The search covers 10 crystals that contain boron. Target: a density of 12.33 g/cm³, within 0.30 g/cm³. Each candidate is calculated in turn, with MS-PBEl in VASP. The mean atomic mass of all candidates is already at hand:

| candidate | structure | mean atomic mass (u) |
|---|---|---|
| BAs | rock salt | 42.87 |
| AgGeBO4 | I-4 | 36.47 |
| NbB | rock salt | 51.86 |
| AgSnBO4 | I-4 | 43.06 |
| BAs | zinc blende | 42.87 |
| TaW2B6 | R-3m | 68.17 |
| BaPt2B2 | I4/mmm | 109.82 |
| TaNb3B4 | Pm-3m | 62.86 |
| TaB | rock salt | 95.88 |
| Ta2WB6 | R-3m | 67.84 |

For crystals that contain boron, mean atomic mass and density tend to rise together. Earlier results show a higher mean atomic mass mostly paired with a higher density. This steers the choice. The first candidate is TaW2B6. Its density comes out at 12.68 g/cm³. The result exceeds the target. So the search moves to a lower mean atomic mass, picking Ta2WB6 (67.84 u). The result is 12.47 g/cm³. This crystal fits the requirement. No further candidates are needed.